**Search for the share of Sb replaced by As that gives AlGaIn2Sb4 (Pmm2) the wanted lattice parameter b**

Here the question is at what share of Sb replaced by As the lattice parameter b of AlGaIn2Sb4 (Pmm2) comes to 8.578 Å within 0.030 Å, and it is answered by PET-OMat-S calculations run in UPET. Only the settings 0, 25, 50, 75 and 100 % were accessible in the calculations.

At 25 %, the initial value is 8.949 Å.

One value that is too high does not indicate how the setting should change, so 50 % is tried next and gives 8.795 Å.

A straight line through the last two runs reaches the target at about 85 %. The nearest available setting is 75 %, which gives 8.565 Å.

This lies within the tolerance, so the search ends here.